Which of 12 crystals of space group P-3m1 has a c-axis lattice thermal conductivity at 300 K of 10.70 W/(m K), within 0.60 W/(m K)? The c-axis lattice thermal conductivity at 300 K is calculated with PET-MAD-S 1.6 in UPET, one candidate at a time.

We already know the mean atomic mass of every candidate. The values are listed here.

| candidate | mean atomic mass (u) |
|---|---|
| BaCa2Sb2 | 92.20 |
| Ba3ZrSn2O9 | 58.98 |
| Ba3SeS2 | 92.51 |
| Lu2InN3 | 84.46 |
| CaZn2As2 | 64.14 |
| Sr3SeS2 | 67.66 |
| Al2InN3 | 35.13 |
| MgZn2O3 | 33.84 |
| CaBe2P2 | 24.01 |
| Sc2InN3 | 41.13 |
| Ba3TiSn2O9 | 56.08 |
| CaZn2P2 | 46.56 |

The choice follows a trend seen in earlier results for crystals of space group P-3m1. Those with a higher mean atomic mass mostly have a lower c-axis lattice thermal conductivity at 300 K.

The search begins with Ba3ZrSn2O9, which gives a c-axis lattice thermal conductivity at 300 K of 8.48 W/(m K). This is too low. So a crystal with a lower mean atomic mass is next: Ba3TiSn2O9, with a mean atomic mass of 56.08 u. It gives 7.49 W/(m K). The calculation for Ba3TiSn2O9 moved away from the target. So the rule based on the mean atomic mass does not always hold. The search proceeds. Since the result is too low, CaZn2P2 comes next. Its mean atomic mass of 46.56 u is lower. The calculation gives 5.18 W/(m K). This result goes the wrong way. By the rule of thumb, CaZn2P2 should have come closer. Clearly the mean atomic mass is not the only factor. The search continues. Since the result is too low, CaBe2P2 comes next. Its mean atomic mass of 24.01 u is lower. The calculation gives 17.71 W/(m K). The last two results define a straight line. It meets the target at a mean atomic mass of about 36.63 u. Al2InN3, at 35.13 u, is nearest among those left. It yields 10.50 W/(m K). This meets the target of 10.70 W/(m K), so the search ends here.